## Finding the pressure that gives CsI (CsCl type) the wanted band gap

The question is at which pressure the band gap of CsI (CsCl type) comes to 4.298 eV, within 0.020 eV. It is settled by r2SCAN calculations run in VASP. Possible settings: 0, 2, 4 and 8 GPa only.

The first run, at 0 GPa, gives 4.486 eV. 4 GPa comes next, because the first run, made at an extreme setting, gave too high a value and left settings on one side only. Result: 4.294 eV. Target reached within the tolerance after two runs, so no further runs are needed.